# Target volume per atom for LuTaO4 (P-4m2): a search over pressure

Using GPAW with PBE, the search determines the pressure at which the volume per atom of LuTaO4 (P-4m2) equals 10.687 Å³, within a tolerance of 0.050 Å³. The available settings are 0, 5, 10, 15 and 20 GPa, and runs at any other setting are not possible.

The search begins at 0 GPa, where the calculation gives 11.470 Å³. The latest result is too high. The next setting is taken from the side indicated by the fact that pressure lowers the volume per atom, so the search proceeds to 5 GPa, where the value is 11.159 Å³.

The value approached the target but did not reach it, so the next run is made further along, at 15 GPa, giving 10.665 Å³. Since the result falls inside the tolerance, the search is complete after three runs. If the results are interpolated, exactly 10.687 Å³ corresponds to a setting of about 14.55 GPa.